## Selection of a crystal with a given minimum direct gap from sheets that contain selenium

The task is to find, among 9 sheets that contain selenium, one whose minimum direct gap equals 1.51 eV within 0.05 eV. Each candidate is calculated in turn with GPAW 26.7.0 at the r2SCAN+D3(BJ) level. In the following table, the mean nearest-neighbour distance known from earlier calculations is shown for each candidate.

| candidate | form | mean nearest-neighbour distance (Å) |
|---|---|---|
| BiSbSe3 | parallel, Se over a deeper Se | 2.8545 |
| MoSe2 | 3 layers | 2.5329 |
| GeSnSe3S | single layer | 2.5385 |
| Sn4TeSe4S3 | single layer | 2.6541 |
| Al2SeS | turned 180°, Se over S | 2.3774 |
| SnSeS | parallel, Se over Sn | 2.6244 |
| MoTeSe | single layer | 2.5966 |
| HfSeS | parallel, Se over S | 2.5846 |
| Mo2SeS3 | single layer | 2.4200 |

For sheets that contain selenium, a smaller minimum direct gap has mostly been found together with a larger mean nearest-neighbour distance in earlier results, and candidates are chosen on this basis.

The first candidate is BiSbSe3, and its minimum direct gap comes out as 0.66 eV. Too low a value calls for a smaller mean nearest-neighbour distance, and Sn4TeSe4S3, with 2.6541 Å, is calculated next, yielding 1.06 eV. A straight line through the last two results puts the target at a mean nearest-neighbour distance of about 2.4287 Å. Of the remaining candidates, Mo2SeS3 comes nearest (2.4200 Å) and gives 1.73 eV. A straight line through the last two results puts the target at a mean nearest-neighbour distance of about 2.4969 Å. Of the candidates left, MoSe2 comes nearest, at 2.5329 Å. It gives 1.51 eV. This is the crystal that was sought, and the search ends after four runs.